r2SCAN calculations in the unnamed code, done one candidate at a time, are used to find which of 11 crystals that contain magnesium has a band gap within 0.20 eV of 1.04 eV.

For each candidate, the volume per atom is available from earlier calculations:

```
candidate         structure  volume per atom (Å³)
MgCdSe2                R-3m                  21.8
EuMg2Sb2              P-3m1                  29.5
RbMgSbO3                R3m                  22.2
Mg2Sn          antifluorite                  25.8
NaMgF3     cubic perovskite                  11.8
MgO2                   Pa-3                   9.4
MgZnTe2                 R3m                  31.1
Mg2Sn                 Fm-3m                  25.8
LaMg              CsCl type                  31.5
MgO2                   R-3m                  10.0
MgTe              rock salt                  26.3
```

The choice is guided by earlier results for crystals that contain magnesium, in which a larger volume per atom mostly goes with a smaller band gap. The first candidate is MgO2 (R-3m), and its band gap comes out as 3.16 eV. Since the result is above the target, the next candidate should have a larger volume per atom. We choose MgCdSe2 (21.8 Å³), which gives 1.16 eV. This crystal therefore meets the target of 1.04 eV, and the search is complete.